Which of 8 crystals of space group I-42m that contain sulfur has a band gap of 4.0 eV, within 0.2 eV? The band gap is calculated for one candidate at a time, with HSE06 in VASP. Structures come from an earlier relaxation with PBE.

Already available for all candidates: the mean atomic mass.

```
candidate    mean atomic mass (u)
Na3PS4                      28.52
Ag3PS4                      60.35
Li3PS4                      22.50
K3PS4                       34.56
HfAu4S4                    121.62
Li2TiCu2S4                  35.23
Li2Cu2WS4                   50.34
Ba3Sr3Pb2SO                113.73
```

Among crystals of space group I-42m that contain sulfur, a higher mean atomic mass mostly goes with a smaller band gap. This is known from earlier results. The search uses it to pick candidates.

Starting candidate: Ag3PS4, with 2.1 eV.

The result is below the target. Li3PS4 has a lower mean atomic mass (22.50 u) and is tried next. It gives 4.0 eV.

This is the crystal that was looked for. The search ends here.